**Looking through crystals of space group Pm for a given Debye temperature**

Our task is to find, among 12 crystals of space group Pm, a crystal with a Debye temperature of 277 K, within 20 K. Each candidate gets its own PET-MAD-S 1.6 calculation in UPET.

From earlier calculations we already have the volume per atom of each candidate, and we put them in a table.

| candidate | volume per atom (Å³) |
|---|---|
| Al5GaIn2As5N3 | 18.4 |
| TiSi2Ge3N8 | 11.9 |
| Zn3Cd3Te4SeS | 29.0 |
| Mg4Ga2Ag2Se7S | 25.2 |
| Pd4SiGe3 | 15.9 |
| Si6Ge3Sn7 | 26.9 |
| Zr4GeBi7 | 25.8 |
| SiC3N4 | 7.4 |
| Al3GaSbAs3 | 24.4 |
| Ti2PtMoSi4 | 14.9 |
| ZrHfTiRuN4 | 10.7 |
| AlGa5As3P2N | 19.8 |

Among crystals of space group Pm, a larger volume per atom mostly goes with a lower Debye temperature, judging by earlier results. That guides our choice here.

First up is SiC3N4. It comes out at 1334 K. That lands too high. We choose Si6Ge3Sn7, which has a larger volume per atom of 26.9 Å³, and get 278 K. That matches what we want, so this crystal is our answer.